Searching crystals of space group I4/mmm that contain sulfur for a target band gap

We have 10 crystals of space group I4/mmm that contain sulfur and want one whose band gap is 2.139 eV, give or take 0.100 eV. The band gap is calculated with HSE06@PBE in GPAW, one candidate at a time. For the geometry, we relied on structures relaxed earlier with PBEsol. Below is the mean atomic mass for every candidate, known before the search starts.

<table>
<tr><th>candidate</th><th>mean atomic mass (u)</th></tr>
<tr><td>Pb3SeS2</td><td>127.4</td></tr>
<tr><td>Pb3Te2S</td><td>151.5</td></tr>
<tr><td>Mg8Se5S3</td><td>42.8</td></tr>
<tr><td>La2TeS2</td><td>93.9</td></tr>
<tr><td>Bi2SO2</td><td>96.4</td></tr>
<tr><td>Pb4Se3S</td><td>137.2</td></tr>
<tr><td>Ba2ZrS4</td><td>70.6</td></tr>
<tr><td>Ba3SO2</td><td>79.3</td></tr>
<tr><td>Ge3Se2S</td><td>68.0</td></tr>
<tr><td>Pb3Se2S</td><td>135.3</td></tr>
</table>

Previous calculations on crystals of space group I4/mmm that contain sulfur show a pattern: where the mean atomic mass is higher, the band gap is mostly smaller. This steers our choice.

Our first calculation, for Pb3SeS2, gives 0.528 eV.

To bring the value up to the target, we chose a crystal with a lower mean atomic mass, namely Ba3SO2 at 79.3 u. The result is 3.120 eV.

A linear estimate from the last two results points to a mean atomic mass near 97.5 u. The nearest remaining candidate is Bi2SO2 (96.4 u), which gives 1.522 eV.

From the last two points, a straight line suggests a mean atomic mass of about 89.8 u. We picked La2TeS2, the closest remaining candidate at 93.9 u, and got 2.023 eV.

We are stopping the search at this point. Based on what we have computed and on the rule we followed, the wanted mean atomic mass lies somewhere between 79.3 u and 93.9 u. None of the candidates still untried sits in that interval. For the record, La2TeS2's value of 2.023 eV was the closest we got.